We search for the biaxial strain in the (001) plane at which the maximum zone-centre phonon frequency without LO shift of NiSi (Pnma) equals 389.7 cm⁻¹ within 1.0 cm⁻¹, using PET-OMat-S in UPET. Runs can only be done at 0, +1, +2 and +3 %. Nothing in between is available.

We start at 0 % and obtain 410.3 cm⁻¹. With the first run at an extreme setting giving too high a value, there was only one way to go, and +2 % was run next, giving 397.9 cm⁻¹.

A straight line through the last two runs reaches the target at about +3.3 %. The nearest available setting is +3 %, which gives 389.1 cm⁻¹. That is close enough to the target of 389.7 cm⁻¹, so the search stops here after three runs.